Search over pressure for a target density in YOF (P4/nmm)

The question for this part of the work was at what pressure the density of YOF (P4/nmm) comes to 5.40 g/cm³, within 0.02 g/cm³. We answered it with PBEsol calculations in the unnamed code. The set of settings we were able to run comprises -2, -1, 0, 0.3, 0.7, 1.5, 3, 5, 7.5 and 10 GPa and nothing else.

The first run, at 0 GPa, gave 5.23 g/cm³.
The value obtained so far was too low, and since pressure raises the density, the search moved to 1.5 GPa, which gave 5.28 g/cm³.
Following a straight line through the previous two results, we expected to meet the target at about 5.10 GPa. The closest available setting, 5 GPa, gave 5.41 g/cm³.
This brought the search to an end after three runs: the setting 5 GPa gives 5.41 g/cm³, as close to 5.40 g/cm³ as required.